### Tuning the mean nearest-neighbour distance of Ba2HfTiO6 (P4/mmm) through the biaxial strain in the (100) plane

The question addressed by these r2SCAN calculations in VASP 6.6.1 is at which biaxial strain in the (100) plane the mean nearest-neighbour distance of Ba2HfTiO6 (P4/mmm) equals 2.1716 Å, within a tolerance of 0.0040 Å. Runs can be performed at -3, -1.5, 0, +1.5 and +3 %, and at no settings in between.

A first calculation at 0 % returns 2.1833 Å. At this point the result is too high. It is known that stretching a crystal usually moves its atoms apart. This points the search toward −1.5 %, where the value is 2.1625 Å. Both neighbouring settings, −1.5 % and 0 %, miss the tolerance, although the target of 2.1716 Å lies between their results. The search therefore reports −1.5 % as the closest, with 2.1625 Å. Interpolating linearly between the two results gives an estimate of about −0.8 %.